An electron affinity to order: picking from films with (110) faces that contain iodine

The goal is a crystal with an electron affinity of 4.08 eV, within 0.09 eV, from a pool of 9 films with (110) faces that contain iodine. Calculations with LDA, run in GPAW 26.7.0, check the candidates one by one. The structures themselves come from an earlier relaxation with PBEsol. The table shows the band gap for every candidate, taken from earlier calculations.

| candidate | crystal structure | film | band gap (eV) |
|---|---|---|---|
| In2Tl3I5(110) | – | 15 Å, In at the surface | 0.949 |
| CsTlICl(110) | P4mm | 13.7 Å | 2.760 |
| Rb2Tl3I5(110) | – | 15 Å, Rb at the surface | 1.755 |
| Li3Ag2I5(110) | – | 10 Å, Ag at the surface | 1.589 |
| K2Tl3I5(110) | – | 15 Å, K at the surface | 1.756 |
| LiI(110) | – | 10 Å, Li at the surface | 3.442 |
| Li3Cu2I5(110) | – | 10 Å, Cu at the surface | 1.481 |
| Na2Li3I5(110) | – | 10 Å, Na at the surface | 3.062 |
| TlI(110) | – | 15 Å, Tl at the surface | 1.458 |

Earlier results for films with (110) faces that contain iodine show that those with a larger band gap mostly have a smaller electron affinity. This guides the choice of the next candidate.

1. First up is CsTlICl(110), which gives 2.34 eV.
2. The value falls short, which calls for a smaller band gap. Next comes TlI(110), with 1.458 eV, and it yields 4.05 eV.

That matches the target of 4.08 eV within the tolerance, so the search ends with this crystal.